Finding the pressure at which Al3Ga3AsP5 (P1) reached the mean nearest-neighbour distance we wanted

We wanted to find the pressure at which Al3Ga3AsP5 (P1) had a mean nearest-neighbour distance of 2.3726 Å, give or take 0.0009 Å. For that we ran SevenNet-l3i5 in SevenNet 0.13.0. Only the settings 0, 0.5, 1, 1.5 and 2 GPa are admissible for the calculations.

At 0 GPa, the starting point, the calculation gave 2.3819 Å.

Since pressure usually brings the atoms closer together, and our value was too high, we went to 0.5 GPa next. It came out at 2.3771 Å.

From the last two runs, a linear estimate gave about 0.97 GPa. We could not run exactly there, so we took 1 GPa and got 2.3725 Å.

So we had hit the target within the tolerance and stopped.

All of the runs from above are collected in the table below, first to last.

```
pressure (GPa)  mean nearest-neighbour distance (Å)
0                                            2.3819
0.5                                          2.3771
1                                            2.3725
```